# Searching crystals of space group Pm-3m that contain tin for a given density

Here the question is which of 9 crystals of space group Pm-3m that contain tin has a density of 7.2 g/cm³, within 0.1 g/cm³. To answer it, I calculate the density with LDA in SIESTA, one crystal at a time.

I do not need to calculate the mean atomic mass. It is known for all candidates and listed here.

```
candidate  mean atomic mass (u)
Ca3SnS                       54
ScGe4Sn3                     86
Mg3SnO                       42
Ca3SnSe                      64
Ca3SnTe4                     94
CaSn3Te4                    113
Ca3SnO                       51
ScSn3As4                     88
Sn                          119
```

Among crystals of space group Pm-3m that contain tin, a higher mean atomic mass mostly goes with a higher density, as earlier results show. This tells me which candidate to try.

1. I start with ScSn3As4, whose density comes out as 6.5 g/cm³.
2. To bring the value up, I go to a crystal with a higher mean atomic mass: Ca3SnTe4 (94 u). It gives 5.1 g/cm³.
3. Contrary to the rule of thumb, Ca3SnTe4 takes the value further from the target. Evidently the mean atomic mass does not decide everything, and I continue. To bring the value up, I go to a crystal with a higher mean atomic mass: Sn (119 u). It gives 7.2 g/cm³.

This is the crystal I was looking for, so the search ends here.